### Finding a target effective hole mass among crystals that contain magnesium

The question was which of 10 crystals that contain magnesium had an effective hole mass of 0.73 mₑ, within 0.07 mₑ. It was answered by LDA calculations in GPAW, one candidate after another. Before these calculations, all structures were relaxed with PBEsol.

The band gap of each candidate was known from earlier calculations and is listed below.

| candidate | band gap (eV) |
|---|---|
| MgMoN2 (P6_3/mmc) | 0.723 |
| KLiMgTe2 (I-4m2) | 1.936 |
| MgZn4CdO6 (P3) | 0.858 |
| MgZn2CdO4 (Pm) | 0.637 |
| Sr2MgZnF8 (P4/mmm) | 4.204 |
| MgZn3Hg2S6 (Cm) | 0.777 |
| Mg2SiSnN4 (Pc) | 2.391 |
| MgS (P6_3mc) | 3.210 |
| MgZnCd2O4 (Amm2) | 0.351 |
| MgMoO4 (I4_1/amd) | 3.587 |

For crystals that contain magnesium, earlier results indicated that the effective hole mass is mostly larger where the band gap is larger. This was used to pick candidates.

First, Sr2MgZnF8 was calculated, giving 1.99 mₑ. To bring the value down, a smaller band gap was needed. Mg2SiSnN4, with a band gap of 2.391 eV, came next and gave 1.12 mₑ. A straight line through the last two results put the target at a band gap of about 1.578 eV. Of the crystals left, KLiMgTe2 came nearest (1.936 eV), and it gave 0.66 mₑ. The value was within the tolerance, so this crystal was taken as the result of the search.